The target is a surface energy of 0.465 J/m², within 0.030 J/m². There are 8 films that contain indium to choose from. Candidates are calculated one by one, using PBE in VASP 6.6.1.

We start from known values. Earlier calculations give the mean nearest-neighbour distance of all candidates, listed here.

\begin{tabular}{lrrr}
\hline
candidate & crystal structure & film & mean nearest-neighbour distance (Å) \\
\hline
In3AsP2(010) & Imm2 & 12.8 Å & 2.580 \\
InHg3(100) & Pmmn & 11.4 Å & 3.274 \\
In2O3(10-11) & R-3c & 4.6 Å & 2.093 \\
InAg(11-20) & WC type & 4.9 Å & 2.872 \\
In3Sb2As(100) & Imm2 & 9.2 Å & 2.734 \\
InP(110) & rock salt & 9.8 Å & 2.688 \\
ZnIn2(101) & I4/mcm & 4.3 Å & 2.830 \\
ScInO3(10-10) & P6\_3/mmc & 9.0 Å & 2.080 \\
\hline
\end{tabular}

Among films that contain indium, a larger mean nearest-neighbour distance mostly goes with a lower surface energy. Earlier results show this. We use it to pick the next candidate. The search begins with In2O3(10-11). The surface energy is 1.030 J/m². The result is above the target. A crystal with a larger mean nearest-neighbour distance is needed. ZnIn2(101) has a mean nearest-neighbour distance of 2.830 Å, and it gives 0.482 J/m². The value lies within the tolerance. The crystal we wanted has been found.